Calculations at the PBEsol level with VASP were used to find the pressure for which the lattice parameter c of NbRuW2O8 (Cmmm) equals 5.563 Å to within 0.004 Å. The search is limited to the values 0, 3, 6, 9 and 12 GPa, at which calculations can be performed.

A value of 5.587 Å resulted from the initial run at 0 GPa.

The value obtained so far was too high. Since pressure usually shortens the lattice parameters, the search moved to 6 GPa, which gave 5.541 Å.

From a straight line through the two most recent points, the target is expected at about 3.1 GPa. The run at 3 GPa, the nearest available setting, yielded 5.563 Å.

Agreement within the tolerance was thereby reached after three runs, and the search was ended.